## The share of La replaced by Y at which KLaTe2 (R-3m) reaches a set lattice parameter a

The lattice parameter a of KLaTe2 (R-3m) depends on the share of La replaced by Y. The aim is a value of 4.6373 Å, within 0.0200 Å. The runs use PET-OMAD-S in UPET 0.3.1. Calculations are available only at 0, 33.3, 66.7 and 100 %.

Run 1 is at 33.3 % and gives 4.5881 Å. This is below the target. A second point is needed to see the trend. At 100 % the value is 4.4141 Å. The last two runs define a straight line. It meets the target at about 14 %. The next run is at 0 %, the nearest available setting, and gives 4.6764 Å. The target is 4.6373 Å. It lies between the results of 0 % and 33.3 %, which are next to each other. Neither is close enough. The best available setting is 0 %, giving 4.6764 Å. Interpolating between the two gives about 15 %.

All runs are collected in the following table. They appear in the order in which they were carried out.

| share replaced (%) | a (Å) |
|---|---|
| 33.3 | 4.5881 |
| 100 | 4.4141 |
| 0 | 4.6764 |